# Adjusting the strain along [010] under uniaxial stress to reach a target volume per atom in AlCl3 (C2/m)

At which strain along [010] under uniaxial stress does the volume per atom of AlCl3 (C2/m) reach 22.23 Å³? We allow a tolerance of 0.01 Å³ and find the answer with PBE+D3(BJ) calculations in VASP. To answer this, we work with a short list of settings: -1, -0.5, 0, +0.5 and +1 %. No other settings can be used for the runs.

Our first calculation is at 0 %, and the result is 22.37 Å³. At this point the result is too high. Here a basic fact helps us: stretching a crystal usually gives it more volume. Following it, we choose -1 % for the next run and obtain 22.23 Å³. That result lies within the tolerance, and we can stop here. The search took two runs.